Selection of a crystal from crystals that contain antimony for a set Young's modulus

The aim was to find which of 14 crystals that contain antimony had a Young's modulus of 77 GPa, within 8 GPa. The Young's modulus was calculated with PBE in Quantum ESPRESSO for one candidate at a time. For each candidate, the mean nearest-neighbour distance obtained in earlier calculations is listed in the table that follows.

\begin{tabular}{lrr}
\hline
candidate & structure & mean nearest-neighbour distance (Å) \\
\hline
SrCa2SbN & P4/mmm & 2.681 \\
SiSb2O7 & P6\_3/m & 1.832 \\
Zr4Co4Bi3Sb & P-43m & 2.667 \\
Al2SbP & P-4m2 & 2.493 \\
VFeSb & half-Heusler & 2.509 \\
Al3InSb4 & P-43m & 2.722 \\
Zr4Co4BiSb3 & P-43m & 2.644 \\
InAlSb2 & P-4m2 & 2.747 \\
AlGaSbP & Pmm2 & 2.491 \\
Li2TaSbO6 & R-3 & 1.979 \\
AlGaInSb3 & P3m1 & 2.723 \\
Na2NbSbO6 & Fm-3m & 2.144 \\
K5AuSb2 & R-3m & 3.251 \\
Al4SbAs3 & P-43m & 2.522 \\
\hline
\end{tabular}

Earlier results for crystals that contain antimony showed that those with a larger mean nearest-neighbour distance mostly had a lower Young's modulus, and this guided the choice of candidates.

Starting with Al3InSb4, the calculation gave 66 GPa. Being too low, the result led to the choice of Zr4Co4Bi3Sb, a crystal with a smaller mean nearest-neighbour distance of 2.667 Å, which yielded 171 GPa. To lower the result, a candidate with a larger mean nearest-neighbour distance was selected, namely SrCa2SbN (2.681 Å). It gave 105 GPa. The search ended without a match. The results so far, together with the rule that guided the search, placed the mean nearest-neighbour distance of the wanted crystal between 2.681 Å and 2.722 Å, but none of the untried candidates had a mean nearest-neighbour distance in that range. The closest result was that of Al3InSb4, at 66 GPa.